**Screening crystals that contain cadmium for a target lattice thermal conductivity at 300 K**

Which of 9 crystals that contain cadmium has a lattice thermal conductivity at 300 K of 8.6 W/(m K), within 0.5 W/(m K)? The lattice thermal conductivity at 300 K is calculated for one candidate at a time, with PET-OMat-S+D3(BJ) in UPET.

The table below shows the Debye temperature for each candidate. The values come from earlier calculations.

| candidate | elastic Debye temperature (K) |
|---|---|
| Zn3CdO4 (P-4m2) | 320.69 |
| CsCdP (P4/nmm) | 188.66 |
| KCdP (P4/nmm) | 243.75 |
| CdPbAs2 (I-42d) | 153.39 |
| Zn3CdO4 (Pmm2) | 336.84 |
| RbCdP (P4/nmm) | 210.48 |
| Zn3CdSeS3 (R3m) | 286.86 |
| CdSe (zinc blende) | 176.93 |
| CdS (wurtzite) | 209.08 |

For crystals that contain cadmium, earlier results link the Debye temperature and the lattice thermal conductivity at 300 K. A higher Debye temperature mostly means a higher lattice thermal conductivity at 300 K. The choice of candidates follows this rule.

CdS is the first candidate. It gives 12.9 W/(m K).

Since the value is too high, we move to a lower Debye temperature. The candidate is CdSe (176.93 K), which gives 8.8 W/(m K).

This is the crystal we were looking for. No more candidates are needed.